**Looking through crystals of three elements for the target effective electron mass**

We go through 16 crystals of three elements one at a time, computing the effective electron mass with PBEsol in VASP 6.6.1, until one lands within 0.02 mₑ of 0.38 mₑ.

Below, the table gives each candidate with its minimum direct gap from earlier calculations.

| candidate | structure | minimum direct gap (eV) |
|---|---|---|
| ZnHgS2 | P-4m2 | 0.481 |
| Zr2GeO6 | Immm | 1.016 |
| In2CdSe4 | P-42m | 0.882 |
| YIn5N6 | P31m | 0.521 |
| YAlS3 | R32 | 1.796 |
| Ga3AlAs4 | Pmm2 | 0.754 |
| GaIn3P4 | Pmm2 | 0.721 |
| Si2Sb2O7 | Fd-3m | 2.508 |
| Si5PbN8 | I-4 | 2.352 |
| Cs3YBr6 | Fm-3m | 4.070 |
| CsK3Se6 | Cm | 0.939 |
| CsAu3S2 | P-3m1 | 1.926 |
| Sc2Zr2O7 | Fd-3m | 1.731 |
| ZrSnS4 | Imma | 0.343 |
| NaPF6 | Fm-3m | 7.232 |
| YAlN2 | P-4m2 | 2.168 |

Within crystals of three elements, earlier results show that a larger minimum direct gap mostly means a larger effective electron mass. The search relies on this rule for these crystals only.

1. We begin the search at YIn5N6, which yields 0.09 mₑ.
2. Since the value is too low, we try Si2Sb2O7, which has a larger minimum direct gap (2.508 eV). Result: 0.38 mₑ.

That settles it. This crystal is the one sought, found after two runs.